Target density in crystals that contain oxygen

Target: a density of 10.16 g/cm³, within 0.20 g/cm³. Candidates: 13 crystals that contain oxygen. Method: PBE in CP2K 2026.2, one candidate at a time. Each candidate's mean atomic mass is already known. It is listed below.

```
candidate           mean atomic mass (u)
TlAu3O2 (P-3m1)                      138
W3TeO12 (Pmmm)                        54
Sr2CrAgO4 (P4/mmm)                    50
ScGaCu2O4 (P-3m1)                     38
Li2TaNbO6 (Amm2)                      38
CaHfMoO6 (P312)                       46
Na2TaNbO6 (C2)                        42
TiWO4 (Cmmm)                          49
SrCaTi2O6 (P4/mmm)                    32
BaTiO3 (P4mm)                         47
Si2SnO6 (C222)                        30
Ca6Ge2SO (Fm-3m)                      43
Y4SbClO4 (P2/m)                       58
```

In earlier results for crystals that contain oxygen, the mean atomic mass and the density mostly rise together. A higher mean atomic mass points to a higher density. This guides the search.

1. First we calculate SrCaTi2O6. The density is 4.40 g/cm³.
2. The result is below the target. Next is Y4SbClO4, whose mean atomic mass is higher, at 58 u. It gives 5.16 g/cm³.
3. This falls short. The next candidate, TlAu3O2, has a higher mean atomic mass of 138 u. Its result is 10.12 g/cm³.

The search is complete. This is the crystal it was looking for.